This search looks among 12 films that contain oxygen for one with an ionisation energy of 6.68 eV, within 0.09 eV. Candidates are calculated one by one with PBE in VASP. We start from known values of the mean nearest-neighbour distance. Earlier calculations give them for all candidates, as listed below.

\begin{tabular}{lrrr}
\hline
candidate & crystal structure & film & mean nearest-neighbour distance (Å) \\
\hline
Y2ZrCdO6(001) & P2\_1/c & 5.8 Å & 2.07 \\
NbVO5(010) & Cm & 9.3 Å & 1.75 \\
HfO2(001) & rutile & 8.1 Å & 2.00 \\
La2O3(0001) & P-3m1 & 18.5 Å & 2.44 \\
ScPO4(110) & I4\_1/amd & 9.4 Å & 1.65 \\
Mg3ZnO4(010) & C2/m & 4.5 Å & 2.05 \\
LiNbO3(11-20) & R3c & 10.4 Å & 1.88 \\
Al2O3(0001) & R-3c & 13.1 Å & 1.83 \\
LuAlO3(11-20) & R3c & 10.5 Å & 1.93 \\
CdSnO3(001) & Pnma & 5.6 Å & 2.08 \\
ZrTiO4(001) & P2/c & 7.7 Å & 1.93 \\
InCuO2(11-20) & R3m & 5.2 Å & 1.96 \\
\hline
\end{tabular}

We choose candidates using a trend in earlier results for films that contain oxygen. In these, the ionisation energy is mostly lower when the mean nearest-neighbour distance is larger.

1. The search begins with Al2O3(0001). Its ionisation energy is 6.49 eV.
2. The result is below the target. The next choice is NbVO5(010), with a smaller mean nearest-neighbour distance of 1.75 Å. It gives 6.73 eV.

This crystal meets the target. The search took two runs.